Matching a target maximum zone-centre phonon frequency without LO shift within a set of crystals with the wurtzite structure

Among 11 crystals with the wurtzite structure, one with a maximum zone-centre phonon frequency without LO shift of 217.6 cm⁻¹, within 20.0 cm⁻¹, is to be found. Candidates are calculated one at a time with r2SCAN in the unnamed code.

Values of bulk modulus from earlier calculations are given for each candidate in the table below.

```
candidate  bulk modulus (GPa)
AcN                      80.1
SnC                     137.7
ZnO                     150.1
CdO                     100.0
ZnSe                     65.0
SiGe                     84.4
CdSe                     51.4
InAs                     56.7
WN                      320.1
AlAs                     75.8
AlP                      90.4
```

The choice was guided by earlier results for crystals with the wurtzite structure: where the bulk modulus is higher, the maximum zone-centre phonon frequency without LO shift is mostly higher as well.

The first candidate is SnC, with a maximum zone-centre phonon frequency without LO shift of 646.3 cm⁻¹.

The value lies above the target. A lower bulk modulus is therefore sought, and CdSe, at 51.4 GPa, gives 184.0 cm⁻¹.

From a straight line through the two latest results, a bulk modulus of about 57.7 GPa is expected to meet the target. InAs, with 56.7 GPa, is nearest among the remaining ones. Result: 212.1 cm⁻¹.

This crystal matches the target, so the search is stopped. Total: three runs.